### The mean nearest-neighbour distance of HgSe (zinc blende) as a function of biaxial strain in the (111) plane

The question here: at what biaxial strain in the (111) plane does the mean nearest-neighbour distance of HgSe (zinc blende) reach 2.67 Å, within 0.01 Å? We answer it with PET-MAD-S 1.6 calculations in UPET 0.3.1. Keep in mind that the runs are limited to -2.4, -1.2, 0, +1.2 and +2.4 %.

A first run at 0 % comes out at 2.69 Å. We are too high at the moment. Recall that stretching a crystal usually moves its atoms apart. Following that, we try -2.4 % next, which gives 2.65 Å. From a linear estimate, the target should lie near -1.2 %. The closest setting available is -1.2 %, giving 2.67 Å. That is within the tolerance, so the search ends here after three runs.